### Finding the biaxial strain in the (0001) plane that gives AlGaInP3 (P3m1) a chosen volume per atom

The question is which biaxial strain in the (0001) plane brings the volume per atom of AlGaInP3 (P3m1) to 22.80 Å³, within 0.07 Å³. Calculations with PET-OMat-S in UPET answer it. The available settings are 0, +1, +2 and +3 %. No others can be run.

Run one is at +1 %. It gives 22.98 Å³. The value so far is too high. It is known that stretching a crystal usually gives it more volume. This points to 0 %. The run there gave 22.64 Å³. The results for 0 % and +1 % straddle 22.80 Å³. These settings are neighbours. Neither result is close enough. 0 % gives the nearest value, 22.64 Å³. A straight line between the two results meets the target near +0.5 %.